Search over biaxial strain in the (100) plane for the wanted volume per atom of SiO2 (rutile)

We want the biaxial strain in the (100) plane at which the volume per atom of SiO2 (rutile) comes to 7.58 Å³, give or take 0.01 Å³, and we are finding it with LDA in the unnamed plane-wave code. For now, the set of settings we can run is limited to -1, -0.5, 0, +0.5 and +1 %.

We started at 0 % and got 7.66 Å³.

So far the result is too high. Since stretching a crystal usually gives it more volume, we moved to -0.5 % next, and that gave 7.62 Å³.

Following a straight line through the last two runs, the target should be near -1.00 %. At -1 %, the nearest setting available, we get 7.58 Å³.

This meets the target: -1 % gives 7.58 Å³, after three runs.